### Screening films that contain antimony for surface energy

Calculations with PET-OMat-S+D3(BJ) in UPET, carried out for one candidate at a time, are used to find which of 11 films that contain antimony has a surface energy of 0.586 J/m² within 0.010 J/m². Earlier calculations give the mean nearest-neighbour distance of each candidate, as listed in the following table.

```
candidate          crystal structure    film  mean nearest-neighbour distance (Å)
In3SbP2(11-20)                  P3m1   6.6 Å                               2.6034
GaInSb2(11-20)                   R3m   6.7 Å                               2.7128
AlGa2Sb2As(100)                 Imm2   8.6 Å                               2.5609
Al3SbAs2(11-20)                 P3m1   4.1 Å                               2.4545
In5SbP4(11-20)                   R3m   4.2 Å                               2.5457
Al5Sb2P3(100)                  I-4m2   6.1 Å                               2.4186
Al2Ga3Sb5(11-20)                 R3m   6.5 Å                               2.6651
GaAlSb2(11-20)                   R3m   4.4 Å                               2.6332
LuY2Ni3Sb3(11-20)               P3m1   9.0 Å                               2.6071
Al2In3SbP4(010)                   Cm   8.2 Å                               2.4568
InAlSb2(11-20)                   R3m  11.2 Å                               2.7044
```

For films that contain antimony, previous results show a lower surface energy in most cases where the mean nearest-neighbour distance is larger. This relation directs the search.

The initial calculation, for Al5Sb2P3(100), yields 0.923 J/m². As the result exceeds the target, the next candidate has a larger mean nearest-neighbour distance. This is In5SbP4(11-20), at 2.5457 Å, which gives 0.589 J/m². The result matches the target of 0.586 J/m² within the tolerance, so this is the crystal that was looked for.